Question: which number of layers brings the minimum direct gap of BAs (P3m1) to 0.544 eV, within 0.010 eV? Method: LDA in GPAW 26.7.0. The geometries used here come from an earlier relaxation with rev-vdW-DF2. No setting other than 1, 2, 3 and 4 layers is open for a run.

The first run, at 1 layer, gives 0.777 eV.

The search began at the end of the range. That first value was too high. So the remaining settings all lie on one side. Next comes 2 layers, which gives 0.633 eV.

The direction was right, the distance too short. A run at 3 layers gives 0.590 eV.

Still short of the target, though the last step helped. The search goes on to 4 layers. There the value is 0.549 eV.

The result meets the target within the tolerance. No further runs are needed.